Goal: find, among 14 crystals that contain silicon, a crystal whose longitudinal speed of sound is 6.4 km/s give or take 0.2 km/s. Method: PET-OMAD-S, code: UPET 0.3.1, one crystal per run.

We have the mean atomic mass for all candidates in hand. Here it is.

```
candidate           mean atomic mass (u)
MgSiO3 (R-3)                       20.08
Ta3Al2Si2C3 (R3m)                  68.90
SiGe3S8 (R-3m)                     41.87
ScInSi2O7 (C2)                     29.81
SiSn (Pmma)                        73.40
ZrNiSi (Pnma)                      59.33
Si2Ge (P3m1)                       42.93
SiGePbC (R3m)                      79.98
K4Na4Si3GeAs8 (C2)                 50.23
Si4GeC (C222_1)                    32.83
SiGe4Sn3 (P-43m)                   84.34
AlRu3Si2 (P-3m1)                   64.39
NaAlSi (P4/nmm)                    26.02
SrPt2Si (P6_222)                  126.47
```

To pick candidates we lean on earlier results for crystals that contain silicon: those with a higher mean atomic mass mostly have a lower longitudinal speed of sound.

We start with SiSn, which gives 4.5 km/s.

Too low. The next candidate is Si2Ge, with a lower mean atomic mass of 42.93 u, and it gives 6.5 km/s.

The result lies within the tolerance, so this crystal is the one we wanted.